Using GPAW at the PBE level, we search for the biaxial strain in the (100) plane at which the volume per atom of RbGa3 (I-4m2) equals 25.925 Å³ within 0.070 Å³. Runs could be performed exclusively at -2.4, -1.2, 0, +1.2 and +2.4 %, and no intermediate settings were considered.

The first run, at 0 %, gives 26.262 Å³.

The current value is too high. As stretching a crystal usually gives it more volume, the appropriate next setting is −1.2 %, for which the calculation returned 25.898 Å³.

This meets the target: at −1.2 %, the value is 25.898 Å³, after two runs in total.